**Selecting among crystals that contain potassium by bulk modulus**

The goal is a bulk modulus of 12.50 GPa, within 1.00 GPa, and the candidates are 11 crystals that contain potassium. Calculations with PET-OMat-S in UPET are done for one candidate at a time. The following table gives the volume per atom of the candidates, based on earlier calculations.

| candidate | structure | volume per atom (Å³) |
|---|---|---|
| RbKCu2F6 | Fm-3m | 13.86 |
| KSnF3 | cubic perovskite | 21.13 |
| K4PdPtC4 | P-3m1 | 24.63 |
| K3Na3Cu6As4 | Cm | 22.83 |
| KNa2P | Heusler | 24.01 |
| K4Na2Al2AsP3 | Cm | 26.35 |
| KBaAl2Au2 | Cm | 26.86 |
| KHfAsCl2 | P-6m2 | 30.60 |
| K4Bi3 | Cmcm | 44.18 |
| Rb2KAlF6 | Fm-3m | 17.15 |
| K2AgBi | Cmcm | 37.29 |

Among crystals that contain potassium, a larger volume per atom has mostly gone together with a lower bulk modulus in earlier results, and the search uses this to choose the next candidate.

The first candidate is K3Na3Cu6As4, and its bulk modulus comes out at 24.37 GPa.

That is too high. A candidate with a larger volume per atom is needed, so KHfAsCl2 (30.60 Å³) comes next and gives 37.23 GPa.

The result for KHfAsCl2 moved away from the target, against the rule of thumb, so the volume per atom does not settle the matter on its own. The search continues. Since the value is too high, the next choice is K4Bi3, with a larger volume per atom of 44.18 Å³. The result is 12.60 GPa.

This is the crystal the search was looking for.